We look for the pressure at which the lattice parameter a of MgAg2 (Cmcm) reaches 8.7466 Å, within 0.0300 Å, and answer this with PBEsol calculations in GPAW. We restrict the search to 0, 4, 8 and 12 GPa, since the setup allows runs at these settings only.

At 0 GPa, the first calculation yields 8.7979 Å. The current value is too high, and pressure usually shortens the lattice parameters. The next run therefore uses 4 GPa and returns 8.6717 Å. No setting meets the tolerance. The neighbouring settings 0 GPa and 4 GPa bracket 8.7466 Å, and 0 GPa comes closest with 8.7979 Å. Interpolating linearly between them puts the target at about 1.6 GPa.